Target for this search: a shear modulus of 147.0 GPa, within 4.0 GPa, among 10 crystals that contain tantalum. Candidates are calculated in turn with PET-OMat-S in UPET 0.3.1. Listed here is formation energy for the candidates, as found in earlier calculations.

```
candidate      structure  formation energy (eV/atom)
Ta2NbP3            P-62c                       -0.35
TiTaCuRu            P4mm                       -0.26
ZrTaSi2           P4/mmm                       -0.38
HfTa2NbC4           C2/m                       -0.73
Ta2NbMoP4             Pm                       -0.75
TaNb2W5C6             Pm                       -0.18
Ti3Ta2VN6           Amm2                       -1.40
TaGeC2              P3m1                        0.23
Ta2MoN3              P-6                       -0.84
Ta2Nb2SbAs4P3         Cm                       -0.46
```

Guiding the choice is a rule from earlier results for crystals that contain tantalum: as formation energy rises, shear modulus mostly falls.

The search begins with TiTaCuRu, which gives 70.6 GPa. Since the result is too low, Ta2MoN3 is chosen next for its lower formation energy of -0.84 eV/atom, and it gives 144.3 GPa. That matches 147.0 GPa closely enough, so the search stops after two runs.